For HfTiSiC (R3m), the biaxial strain in the (0001) plane is sought at which the mean nearest-neighbour distance equals 2.3388 Å within a tolerance of 0.0020 Å. The calculations are done with PBE in GPAW 26.7.0. Only the settings 0, +1.5, +3 and +4.5 % are available for the runs.

A first run is made at +1.5 %. It gives 2.3342 Å.

It is known that stretching a crystal usually moves its atoms apart. As the value so far is too low, the next setting lies on the side this indicates, and the run at +4.5 % gives 2.3605 Å.

The target falls between the values obtained at +1.5 % and at +4.5 %. A run at +3 %, between these settings, gives 2.3464 Å.

The target of 2.3388 Å lies between the results for +1.5 % and +3 %, which are neighbouring settings, but neither result is within the tolerance. The closer of the two is +1.5 %, with 2.3342 Å. A straight line between the two results reaches the target at about +2.1 %.

A complete list of the runs, given in the order in which they were performed, is provided in the table below.

| strain (%) | mean nearest-neighbour distance (Å) |
|---|---|
| 1.5 | 2.3342 |
| 4.5 | 2.3605 |
| 3 | 2.3464 |